**Finding the share of N replaced by P that gives TiTaN2 (P4/mmm) the density we want**

At which share of N replaced by P does TiTaN2 (P4/mmm) reach a density of 9.57 g/cm³, within 0.10 g/cm³? We answer that by running SevenNet-0 calculations in SevenNet 0.13.0. Keep in mind that the choices are 0, 25, 50, 75 and 100 %. We can't do a run at any other setting.

We start at 50 % and get 8.74 g/cm³. That's too low, and from one run we can't tell which way to go, so we try 75 %. It gives 8.09 g/cm³. From a straight line through the last two runs, the target should be around 18 %. We run at 25 %, the nearest available setting, and get 9.53 g/cm³. That lands inside the tolerance around the target of 9.57 g/cm³, so we stop.

The table below lists every run described so far, in the order it was made.

| share replaced (%) | density (g/cm³) |
|---|---|
| 50 | 8.74 |
| 75 | 8.09 |
| 25 | 9.53 |